Search of films that contain tin for a crystal of given work function

This brief looks among 10 films that contain tin for one with a work function of 4.346 eV, with a tolerance of 0.020 eV. Runs use PBEsol in GPAW, one candidate at a time.

I start from the mean nearest-neighbour distances of the candidates, which earlier calculations provide:

| candidate | crystal structure | film | mean nearest-neighbour distance (Å) |
|---|---|---|---|
| Mn2CuSn(100) | Ama2 | 4.3 Å | 2.5882 |
| LiSn2As2(11-20) | R-3m | 8.0 Å | 2.6638 |
| SnP(100) | I4mm | 7.6 Å | 2.5841 |
| AuPdSn8(010) | C222 | 17.4 Å | 2.7706 |
| CdSn2(001) | – | 8 Å, Sn at the surface | 3.0565 |
| AgSn2(110) | I4/mmm | 11.4 Å | 2.8881 |
| Mo3Sn(0001) | – | 9 Å, Sn at the surface | 2.6633 |
| AuSn(10-10) | – | 8 Å, Sn at the surface | 2.7798 |
| AlCu3Sn(001) | – | 8 Å, Sn at the surface | 2.4583 |
| CuAuSn2(010) | Imm2 | 5.2 Å | 2.6467 |

Guide for the choice: in earlier results for films that contain tin, crystals with a larger mean nearest-neighbour distance have mostly had a smaller work function.

I start with Mo3Sn(0001), which gives 4.646 eV.

Above the target, so the next candidate should have a larger mean nearest-neighbour distance. AgSn2(110), at 2.8881 Å, gives 4.344 eV.

This crystal fits the requirement. Search complete.